We want the share of Se replaced by S at which SbSeI (Pnma) has a mean nearest-neighbour distance of 2.72 Å, give or take 0.01 Å. The runs below use SevenNet-0+D3(BJ) in SevenNet. The choice is limited to 0, 25, 50, 75 and 100 %, so any answer has to be one of those.

At 50 % the result is 2.77 Å. Too high, but a single run doesn't show the trend. A second run at 100 % gives 2.72 Å. The run at 100 % gives 2.72 Å, which meets the target of 2.72 Å. In all, that was two runs.